Let's search 13 crystals of space group P4/mmm that contain palladium for one whose mean nearest-neighbour distance comes to 2.63 Å, within 0.01 Å, calculating one candidate at a time with PBE in GPAW.

Already known for each candidate is its mean atomic mass, shown below.

```
candidate,mean atomic mass (u)
Al4CuPd,46
CoPdSi4,46
BaPdO2,69
Fe3Pd2Pt,96
Cs2PdCl4,73
MnNi6Pd,64
K2PdCl4,47
Mn2ZnPd,70
Fe3Co2Pd,65
Fe2PdPt,103
Rb2PdCl4,60
CoPdRu2,92
Mn2CoPd,69
```

Going by earlier results for crystals of space group P4/mmm that contain palladium, those whose mean atomic mass is higher mostly have a mean nearest-neighbour distance that is larger. That steers the next pick. The search opens with Fe2PdPt, with a mean nearest-neighbour distance of 2.69 Å. That is too high, so a crystal with a lower mean atomic mass comes next: CoPdRu2, with a mean atomic mass of 92 u. It gives 2.59 Å. Taking a straight line through the last two results, the target lands at a mean atomic mass near 96 u, so we try Fe3Pd2Pt, at 96 u, and get 2.69 Å. So this is where the search ends up after three runs. From the results so far and the rule we used to steer it, the crystal we want should have a mean atomic mass between 92 u and 96 u, with 2.63 Å as the goal. None of the candidates we haven't tried yet falls inside that range. The closest result was for CoPdRu2, at 2.59 Å.